The aim is the biaxial strain in the (0001) plane at which the band gap of LiAlO2 (R-3m) comes to 7.6 eV, within 0.1 eV. The runs use HSE06@PBE in GPAW 26.7.0. The crystal structures were relaxed beforehand with PBEsol. Calculations are available only at -2.4, -1.2, 0, +1.2 and +2.4 %.

A first calculation at 0 % returns 8.3 eV. One run cannot show the direction for a value above the target. A run at +2.4 % is added and gives 7.6 eV. That result meets the target of 7.6 eV within the tolerance. The search stops after two runs.